**A crystal with a target formation energy among crystals of three elements**

The target is a formation energy of -1.025 eV/atom, within 0.100 eV/atom, among 11 crystals of three elements. Each candidate's formation energy is calculated in turn with SevenNet-0 in SevenNet 0.13.0. Earlier calculations already give the mean nearest-neighbour distance of every candidate. They are listed below.

| candidate | mean nearest-neighbour distance (Å) |
|---|---|
| Hf3Pt2Si3 (Cmcm) | 2.5359 |
| ZrHf3S8 (Pmm2) | 2.5539 |
| ZrTiSe4 (P2_1) | 2.6199 |
| RbNa3F4 (Cmmm) | 2.4240 |
| Nb4As3P (P1) | 2.5800 |
| Mn2ZnAu (P4/mmm) | 2.7313 |
| Ca6ZrO8 (Fm-3m) | 2.2835 |
| MnNi6Pt (Fm-3m) | 2.5442 |
| Mg10GaBi (C2) | 3.1004 |
| Mg2SnF6 (P-62m) | 2.0745 |
| La3AlO6 (P3m1) | 2.2586 |

For crystals of three elements, earlier results show a higher formation energy mostly in those with a larger mean nearest-neighbour distance. The search follows this. The search begins with Mg2SnF6, whose formation energy is -2.955 eV/atom. Below the target. Hf3Pt2Si3 has a larger mean nearest-neighbour distance, 2.5359 Å, and gives -1.005 eV/atom. So this crystal is the one that was wanted, and no further candidates need to be checked.